**Searching crystals of three elements for a target longitudinal speed of sound**

This section describes a search over 11 crystals of three elements. The target is a longitudinal speed of sound of 5.9 km/s, with a tolerance of 0.1 km/s, and each longitudinal speed of sound is computed with PET-OMat-S in UPET, one candidate at a time.

Earlier calculations provide the mean nearest-neighbour distance of every candidate, as summarized in the following table.

```
candidate          mean nearest-neighbour distance (Å)
CoMoGe2 (P2_1)                                  2.4314
Fe8CN (Fm-3m)                                   2.0350
La2FeO4 (I4/mmm)                                2.1474
Al2CuAg (P4/mmm)                                2.7577
Al2CoRh (C2/m)                                  2.5180
Al2Ni3Cu3 (P-4m2)                               2.5060
Ta3RuO8 (Cmmm)                                  2.0172
NdAlO3 (R-3c)                                   2.0122
Zr6TiN7 (R-3m)                                  2.2685
WSiGe (Cm)                                      2.6291
Mn3Ru3Ge2 (Amm2)                                2.6011
```

In crystals of three elements, as earlier results show, the longitudinal speed of sound mostly decreases as the mean nearest-neighbour distance becomes larger. This served as our guide in the search.

Our first candidate, Al2CuAg, gives a longitudinal speed of sound of 4.4 km/s.

To bring the value up, we take Zr6TiN7, which has a smaller mean nearest-neighbour distance (2.2685 Å). This gives 7.7 km/s.

A linear estimate from the last two results gives a mean nearest-neighbour distance of about 2.5353 Å. The closest remaining candidate is Al2CoRh, at 2.5180 Å. It gives 5.9 km/s.

This crystal is the one the search was after. Finding it took three runs in total.